The aim is to find the biaxial strain in the (10-10) plane for which Re (hcp) has an in-plane stress of -9.79 GPa, to within 2.00 GPa. Calculations with PBEsol, carried out in the unnamed code, serve this purpose. Calculations can be performed only at the following settings: -3, -1.5, +1.5 and +3 %.

The first run, at -3 %, gives -23.25 GPa. It is known that more stretching needs more tensile stress. As the value at this stage is too low, the search proceeds to -1.5 %, which gives -10.99 GPa. This value lies within the tolerance, and the search concludes.